We want to know at which biaxial strain in the (001) plane the density of ZrPbS (P4/nmm) comes to 8.80 g/cm³, give or take 0.03 g/cm³. The calculations were done with PBEsol in GPAW 26.7.0. Keep in mind that we can run it at -4.5, -3, -1.5 and 0 %, and at no other setting.

At -4.5 %, the first calculation gave 9.23 g/cm³. Up to now the value is too high. It is known that stretching a crystal usually lowers its density. Following that, the search moves on to -3 %, where the result is 9.01 g/cm³. Going by a straight line through the last two points, the target should be reached near -1.6 %. The nearest available setting, -1.5 %, gave 8.79 g/cm³. That meets the target within the tolerance, so there was no need to go further. In all, the search used three runs.